Finding the thickness of a film with (110) faces that gives InP (zinc blende) a set surface energy

For InP (zinc blende), we search for the thickness of a film with (110) faces that brings the surface energy to 0.586 J/m². A result within 0.001 J/m² counts as a match. The method is PBE, and the program is the unnamed code. The runs are limited to 4.2, 8.4, 12.6 and 16.9 Å.

At 4.2 Å, the first run gives 0.467 J/m². The search started at one end of the range, and the result was too low. That leaves only the settings on one side. I chose 8.4 Å for the next run. The result was 0.576 J/m². We moved in the right direction but did not reach the target. So we continue to 16.9 Å. The result is 0.588 J/m². Since the target is between the values at 8.4 Å and 16.9 Å, we run at 12.6 Å. This gives 0.586 J/m². This is within the tolerance of the target, so the search ends.

The table below lists all runs in the order they were made.

| thickness (Å) | surface energy (J/m²) |
|---|---|
| 4.2 | 0.467 |
| 8.4 | 0.576 |
| 16.9 | 0.588 |
| 12.6 | 0.586 |